**Search over pressure for a prescribed lattice parameter c of Si (Cmcm)**

Using CP2K 2026.2 with PBE, we determined which pressure brings the lattice parameter c of Si (Cmcm) to 12.39 Å, allowing a deviation of 0.02 Å. Runs are available at 0, 2, 4, 6 and 8 GPa and at no other settings.

The initial setting of 0 GPa results in 12.74 Å.

The current value is too high. As pressure usually shortens the lattice parameters, the appropriate next setting is 2 GPa, and this yields 12.61 Å.

A straight line through the last two runs reaches the target at about 5.4 GPa. The nearest available setting is 6 GPa, which gives 12.39 Å.

With the target of 12.39 Å now matched within the tolerance, the search ends after three runs.

A full record of the runs, in the order in which they were made, is given below.

```
pressure (GPa)  c (Å)
0               12.74
2               12.61
6               12.39
```